The target here is a mean nearest-neighbour distance of 2.109 Å for Sr2NbRuO6 (C2/m), accepted within 0.001 Å. Runs at different values of the biaxial strain in the (001) plane are calculated with PBEsol in VASP until one meets it. Only the settings -1.6, -0.8, 0, +0.8 and +1.6 % can be computed.

A first run is made at 0 %. It gives 2.099 Å. The next setting follows from the fact that stretching a crystal usually moves its atoms apart. Since the value so far is too low, the run is made at +0.8 %, and the result is 2.104 Å. A straight line through the last two runs reaches the target at about +1.60 %. The nearest available setting is +1.6 %, which gives 2.109 Å. With 2.109 Å at +1.6 %, the target is met, and the search ends after three runs.